Question: for which share of As replaced by P is the lattice parameter a of AlInSbAs (R3m) equal to 4.327 Å, within 0.004 Å? I settle it with calculations at the PBE level in VASP 6.6.1. Only the following settings can be computed: 0, 25, 50, 75 and 100 %.

At 100 % I obtain 4.314 Å.

I began with the setting at the end of the range. The value there is too low, so the remaining candidates all lie on one side, and I continue with 75 %, which gives 4.335 Å.

The target of 4.327 Å lies between the results for 75 % and 100 %, which are neighbouring settings, but neither result is within the tolerance. The closest is 75 %, with 4.335 Å. A straight line between the two results reaches the target at about 85 %.